Calculations with PBEsol in Quantum ESPRESSO determine the pressure that brings the Poisson's ratio of AlP (zinc blende) to 0.2982 within 0.0020. Runs are possible only at 0, 1.5, 3 and 4.5 GPa.

At 0 GPa the value is 0.2746. Since the first run, at an extreme setting, fell short, the remaining candidates all lie on one side. 1.5 GPa gives 0.2876. A straight line through the last two results points to about 2.7 GPa. The nearest setting, 3 GPa, gives 0.2995. The search is complete after three runs, as this result lies within tolerance.

Below are all runs, in the order they were made.

| pressure (GPa) | Poisson's ratio |
|---|---|
| 0 | 0.2746 |
| 1.5 | 0.2876 |
| 3 | 0.2995 |